Question: which of 11 crystals of three elements has a mean nearest-neighbour distance of 2.384 Å, within 0.040 Å? The mean nearest-neighbour distance is calculated for one candidate at a time, with PBE+D3(BJ) in VASP 6.6.1.

Already available for all candidates is the mean atomic mass:

| candidate | mean atomic mass (u) |
|---|---|
| NbVS4 (P-6m2) | 45.35 |
| VTeSe (R3m) | 85.84 |
| In2SbI (P6_3mc) | 119.58 |
| W2Se3S (P-6m2) | 106.11 |
| ZnCd2Cl6 (C2/m) | 55.88 |
| VAlS4 (P-6m2) | 34.36 |
| NbMoS4 (P2/m) | 52.85 |
| B2AsN (Pmm2) | 27.64 |
| TaSbI (P-6m2) | 143.20 |
| In2Ge2O7 (C2/m) | 44.26 |
| NbWTe4 (P2_1/m) | 131.19 |

Earlier results for crystals of three elements show that those with a higher mean atomic mass mostly have a larger mean nearest-neighbour distance. This guides the choice.

First candidate: VTeSe, with a mean nearest-neighbour distance of 2.546 Å. Since the value is too high, a crystal with a lower mean atomic mass is chosen next. This is ZnCd2Cl6, with 55.88 u, and it gives 2.551 Å. Contrary to the guide, ZnCd2Cl6 gives a result further from the target. The search goes on with the mean atomic mass as a rough pointer only. To bring the value down, VAlS4 is chosen (mean atomic mass 34.36 u, lower). Result: 2.372 Å. That matches. Search done after three runs.